Determination of the strain along [100] under uniaxial stress at which HfSiC2 (P-4m2) attains a specified volume per atom

The volume per atom of HfSiC2 (P-4m2) is to be brought to 12.93 Å³, within 0.01 Å³, by adjusting the strain along [100] under uniaxial stress. Each run is a PBEsol calculation in GPAW. Runs can be performed only at -3, -2, -1 and 0 %.

Starting at 0 %, one obtains 13.00 Å³. The value so far is too high. Since stretching a crystal usually gives it more volume, the next setting is -1 %, which gives 12.93 Å³. The result meets the target within the tolerance, and the search stops here, after two runs.